The search seeks, among 13 crystals of four elements, one with a mean nearest-neighbour distance of 1.92 Å to within 0.04 Å, calculating each candidate in turn with PET-MAD-S 1.6 in UPET. For each candidate the mean atomic mass is known beforehand:

```
candidate,structure,mean atomic mass (u)
NaBiTeSe,R3m,109.64
HfNbCN,R3m,74.35
SiGe4Sn2Pb,Pm,95.40
YAl2InN4,P2/m,39.21
MgZn2BeTe4,P3m1,84.31
Zr2HfTiSi4,Pmm2,65.14
VAlPb2O6,Amm2,58.83
Cd3Br3ClF2,Fmm2,72.27
Mg2Cd4Te5S,Cm,97.36
Cs2Sn2Br3Cl3,Amm2,84.93
ScAl2InN4,Pm,33.72
In4Sb2AsP,P-42m,101.09
LaY5Al2O12,Cm,41.47
```

Among crystals of four elements, a higher mean atomic mass has mostly gone with a larger mean nearest-neighbour distance in earlier results. The choice of candidates follows this rule.

The first calculation, of HfNbCN, yields 2.24 Å.

To lower the result, VAlPb2O6, with a lower mean atomic mass of 58.83 u, is calculated next: 1.94 Å.

This crystal is therefore the one sought, and the search ends.